Finding the biaxial strain in the (0001) plane that gives Ga2O3 (R-3c) a chosen band gap

Problem: find the biaxial strain in the (0001) plane for which the calculated band gap of Ga2O3 (R-3c) lies within 0.1 eV of 2.4 eV. Method: LDA, in GPAW. A relaxation with PBEsol preceded these calculations and provided the crystal structures. Only the following settings are available for runs: -3, -1.5, 0, +1.5 and +3 %.

We begin at 0 % and obtain 2.7 eV.

The first value lies above the target. To learn which way to move, we add a run at +3 %, giving 2.1 eV.

Drawing a straight line through the last two results, we expect the target near +1.5 %. We run at +1.5 %, the closest setting available, and obtain 2.4 eV.

The value falls within the tolerance, so no further runs are needed. In all, the search took three runs.